The task is to find the pressure that gives VNi2 (Immm) a volume per atom of 11.298 Å³, to within 0.010 Å³. The runs use PBE in VASP. Calculations are available only at the following settings: 0, 1.5, 3 and 4.5 GPa.

We start at 0 GPa and obtain 11.463 Å³.

The value so far is too high. Since pressure lowers the volume per atom, the next run moves to 3 GPa, which gives 11.304 Å³.

This lies within the tolerance of the target, so the search ends after two runs.